Target: a density of 6.6 g/cm³, within 0.2 g/cm³. Candidates: 9 crystals of space group Amm2. Method: PBE in VASP, one candidate at a time. Each candidate's mean atomic mass is already known. It is listed below.

| candidate | mean atomic mass (u) |
|---|---|
| MgFeS2O8 | 23 |
| Ba2CaTi3O9 | 40 |
| KYTi2O6 | 32 |
| Zn3CdS4 | 55 |
| Ti3CoPd2Ge3 | 70 |
| Ca2Ir2S5O | 64 |
| Hf3Nb5C5N3 | 69 |
| IrMoO5 | 53 |
| TaNb2N3 | 68 |

In earlier results for crystals of space group Amm2, the mean atomic mass and the density mostly rise together. A higher mean atomic mass points to a higher density. This guides the search.

First candidate: Hf3Nb5C5N3. Result: 10.0 g/cm³.

The result is above the target. Next is IrMoO5, whose mean atomic mass is lower, at 53 u. It gives 6.6 g/cm³.

This crystal is the match. The search took two runs.